We search 10 crystals that contain mercury for a bulk modulus of 64.6 GPa, within 1.0 GPa. Candidates are calculated one by one with Stillinger-Weber in LAMMPS.

Earlier calculations give the mean nearest-neighbour distance of each candidate:

```json
[
  {"candidate": "Zn3Hg2Se2S3 (R3m)", "mean nearest-neighbour distance (Å)": 2.416},
  {"candidate": "CdHg4S5 (P3m1)", "mean nearest-neighbour distance (Å)": 2.533},
  {"candidate": "Zn2Hg2Te2SeS (P3m1)", "mean nearest-neighbour distance (Å)": 2.513},
  {"candidate": "ZnHg3Te4 (P-43m)", "mean nearest-neighbour distance (Å)": 2.713},
  {"candidate": "Zn2CdHgS4 (P3m1)", "mean nearest-neighbour distance (Å)": 2.387},
  {"candidate": "ZnCd2Hg2Se5 (Imm2)", "mean nearest-neighbour distance (Å)": 2.578},
  {"candidate": "Hg5Se4S (R3m)", "mean nearest-neighbour distance (Å)": 2.602},
  {"candidate": "ZnHg4Te4Se (I-4)", "mean nearest-neighbour distance (Å)": 2.648},
  {"candidate": "Cd3Hg2Te3S2 (Cm)", "mean nearest-neighbour distance (Å)": 2.632},
  {"candidate": "Zn3HgTe2Se2 (Pm)", "mean nearest-neighbour distance (Å)": 2.536}
]
```

Earlier results for crystals that contain mercury link the two properties: a larger mean nearest-neighbour distance usually means a lower bulk modulus. We use this to choose.

1. We start with CdHg4S5, which gives 67.0 GPa.
2. Since the value is too high, the next candidate has a larger mean nearest-neighbour distance. That is Zn3HgTe2Se2, with 2.536 Å. Its result is 65.2 GPa.

This is the crystal we looked for.